The question was which of 14 crystals that contain aluminium has a bulk modulus of 169.0 GPa, to within 6.0 GPa. I calculated the bulk modulus for one candidate at a time with PBE in the unnamed plane-wave code. The candidates' mean nearest-neighbour distances, from calculations done earlier, are set out in this table:

| candidate | mean nearest-neighbour distance (Å) |
|---|---|
| Al3GaIn2N6 (P1) | 1.9558 |
| AlGaIn2AsP3 (Cm) | 2.4521 |
| HfAlWC (R3m) | 2.3308 |
| Al2GaIn3N6 (C2/m) | 2.1597 |
| Y2AlGaN4 (P3m1) | 2.0178 |
| Sc4AlGaN6 (C2) | 2.1640 |
| LaLuAl2O6 (P-3m1) | 1.9558 |
| ScAlGaN3 (C2/c) | 2.0833 |
| LaAl3Hg (I4mm) | 2.7733 |
| Al2GaP3 (Imm2) | 2.3836 |
| MgAlInO4 (R3m) | 1.9609 |
| Al6Sb2As3P (P3m1) | 2.6416 |
| Al2SbAs (R3m) | 2.5402 |
| Ga3AlN4 (C2/m) | 2.0890 |

Past results for crystals that contain aluminium show the mean nearest-neighbour distance and bulk modulus moving in opposite directions for the most part, with a larger mean nearest-neighbour distance generally meaning a lower bulk modulus. That shaped the order of the search.

First up was MgAlInO4, at 154.9 GPa. Being below the target, this pointed towards a smaller mean nearest-neighbour distance, so I took Al3GaIn2N6 next, with a mean nearest-neighbour distance of 1.9558 Å, and got 164.7 GPa. So this is the crystal in question, and the search ended after two runs.